**Finding the biaxial strain in the (110) plane that gives Cr3Si (Pm-3n) the wanted volume per atom**

We look for the biaxial strain in the (110) plane that gives Cr3Si (Pm-3n) a volume per atom of 10.973 Å³, within 0.030 Å³, using r2SCAN calculations in VASP. Runs can only be set up at the following settings: -2, -1, 0, +1 and +2 %.

A first calculation at 0 % yields 11.183 Å³. So far the result is too high, and it is known that stretching a crystal usually gives it more volume. The search therefore continues with -2 % and obtains 10.890 Å³.

Taking a straight line through the last two points, the target falls at about -1.4 %. Running at the nearest setting, -1 %, gives 11.035 Å³. Since 10.973 Å³ lies between the results for the adjacent settings -2 % and -1 %, and neither is within the tolerance, no available setting fits. The best we can report is -1 %, giving 11.035 Å³. Linear interpolation between the two suggests about -1.4 %.

For reference, here are the runs just described, listed in the order in which they were done.

| strain (%) | volume per atom (Å³) |
|---|---|
| 0 | 11.183 |
| -2 | 10.890 |
| -1 | 11.035 |